**Crystals of three elements screened for a given maximum zone-centre phonon frequency without LO shift**

We searched 11 crystals of three elements for one with a maximum zone-centre phonon frequency without LO shift of 245.0 cm⁻¹, within 20.0 cm⁻¹, calculating the maximum zone-centre phonon frequency without LO shift of each candidate in turn with PBE in VASP.

Earlier calculations had given the bulk modulus for every candidate. The values were as follows.

| candidate | structure | bulk modulus (GPa) |
|---|---|---|
| Ni2SiGe | Pmm2 | 151 |
| AlGaO3 | R32 | 214 |
| Rb4SeS4 | P-43m | 13 |
| YTi3N4 | Pm-3m | 230 |
| LiAgCl2 | P4/mmm | 37 |
| Rb2WCl6 | Fm-3m | 11 |
| Ni2RuSi6 | I4/mmm | 153 |
| Zn5Te3Se2 | I-4m2 | 48 |
| TaNbN | P4/nmm | 255 |
| Zr3HfO8 | P2 | 166 |
| Co3IrSi4 | R3 | 226 |

Among crystals of three elements, earlier results indicated that the maximum zone-centre phonon frequency without LO shift was mostly higher where the bulk modulus was higher. The search was guided by this.

TaNbN was taken first, and its maximum zone-centre phonon frequency without LO shift came out at 554.4 cm⁻¹. That was too high, so a crystal with a lower bulk modulus came next: Ni2SiGe, whose bulk modulus was 151 GPa. It gave 347.7 cm⁻¹. With the result too high, we chose Zn5Te3Se2, whose bulk modulus of 48 GPa was lower. Its calculation gave 211.0 cm⁻¹. The search was closed after three runs without a result. Judging by the computed values and the rule used to choose candidates, the wanted bulk modulus lay between 48 GPa and 151 GPa. None of the untried candidates had a bulk modulus in that interval. Zn5Te3Se2's value of 211.0 cm⁻¹ was the closest one reached.